The goal is a minimum direct gap of 3.6 eV for Ga2O3 (corundum), within 0.1 eV. The setting varied is the isotropic strain. Calculations use PBE in the unnamed plane-wave code. The available settings are limited to -3, -2.25, -1.5, -0.75 and 0 %.

A first calculation is made at 0 %. It returns 2.6 eV.

The first run used the setting at one end of the range, and its value is too low. Only settings on one side of it remain. The next run uses -1.5 %. It gives 3.1 eV.

A linear estimate from the last two runs puts the target near -3.00 %. The closest setting that can be used is -3 %. It gives 3.7 eV.

The target of 3.6 eV is reached within the tolerance. The search stops after three runs.